The question here is at which strain along [001] under uniaxial stress the volume per atom of TiNbSiGe (Pmmm) reaches 16.184 Å³, within 0.005 Å³. Calculations with PET-OMat-S in UPET are used to answer it. Calculations can be run only at the following settings: 0, +1, +2 and +3 %.

A first run at +3 % gives 16.248 Å³. The value so far is too high. Since stretching a crystal usually gives it more volume, the next run moves to +2 %, which gives 16.217 Å³. A straight line through the last two runs reaches the target at about +0.9 %. The nearest available setting is +1 %, which gives 16.186 Å³. That result is close enough to 16.184 Å³, and the search stops.